Which of these 10 films with (100) faces that contain antimony reaches a surface energy of 1.2 J/m², to within 0.1 J/m²? Candidates were calculated one by one, PET-OMat-S in UPET 0.3.1. Each candidate already has a calculated mean nearest-neighbour distance from earlier work. These are the values:

| candidate | crystal structure | film | mean nearest-neighbour distance (Å) |
|---|---|---|---|
| In3SbAs2(100) | I-4m2 | 6.6 Å | 2.7169 |
| GaSbP2(100) | Ima2 | 9.6 Å | 2.4267 |
| IrSbTe(100) | Pca2_1 | 9.6 Å | 2.6101 |
| AlIn2SbP2(100) | Imm2 | 6.3 Å | 2.5297 |
| Ni3Sb(100) | Pmmn | 4.3 Å | 2.5229 |
| CeZnSbO(100) | P4/nmm | 8.2 Å | 2.4504 |
| MgSb2O6(100) | P4_2/mnm | 4.7 Å | 1.9560 |
| AlGaInSb3(100) | Imm2 | 11.1 Å | 2.7222 |
| NiSb2(100) | Pnnm | 10.4 Å | 2.4915 |
| Al2InSb3(100) | I-4m2 | 6.7 Å | 2.7316 |

Previous results for films with (100) faces that contain antimony say that a larger mean nearest-neighbour distance mostly means a lower surface energy, at least within this group. The search relies on that. I started with Al2InSb3(100). Result: 0.5 J/m². Too low, so next a crystal with a smaller mean nearest-neighbour distance: GaSbP2(100) (2.4267 Å), which gives 0.6 J/m². Since the value is too low, a smaller mean nearest-neighbour distance is needed. MgSb2O6(100), with 1.9560 Å, gives 1.1 J/m². That is close enough to 1.2 J/m² to be within the tolerance, so this crystal is the one sought.